**Search of crystals of space group Pm-3m for a given volume per atom**

Goal: among 16 crystals of space group Pm-3m, find one with a volume per atom of 14.48 Å³, within 0.80 Å³. Volume per atom is calculated one candidate at a time with r2SCAN in VASP. Mean atomic mass, already available, per candidate:

```json
[
  {"candidate": "Li3ClO", "mean atomic mass (u)": 14.5},
  {"candidate": "Cl", "mean atomic mass (u)": 35.5},
  {"candidate": "Li3HS", "mean atomic mass (u)": 10.8},
  {"candidate": "P", "mean atomic mass (u)": 31.0},
  {"candidate": "Cs4Zn", "mean atomic mass (u)": 119.4},
  {"candidate": "ScPt3Sb", "mean atomic mass (u)": 150.4},
  {"candidate": "Ir", "mean atomic mass (u)": 192.2},
  {"candidate": "LaRh3C", "mean atomic mass (u)": 91.9},
  {"candidate": "Rh", "mean atomic mass (u)": 102.9},
  {"candidate": "Pt", "mean atomic mass (u)": 195.1},
  {"candidate": "Na3SBr", "mean atomic mass (u)": 36.2},
  {"candidate": "Cr", "mean atomic mass (u)": 52.0},
  {"candidate": "Tl", "mean atomic mass (u)": 204.4},
  {"candidate": "Ni", "mean atomic mass (u)": 58.7},
  {"candidate": "W", "mean atomic mass (u)": 183.8},
  {"candidate": "Pd", "mean atomic mass (u)": 106.4}
]
```

For crystals of space group Pm-3m, a higher mean atomic mass has mostly gone with a larger volume per atom in earlier results. That trend steers the selection. Starting with Ni, the volume per atom comes out as 12.24 Å³. Result too low. Next candidate Rh, mean atomic mass 102.9 u, higher than before. Result 15.94 Å³. Linear estimate: mean atomic mass near 85.5 u. LaRh3C, at 91.9 u, is nearest among those left and gives 15.19 Å³. This crystal meets the target within tolerance. The search stops here.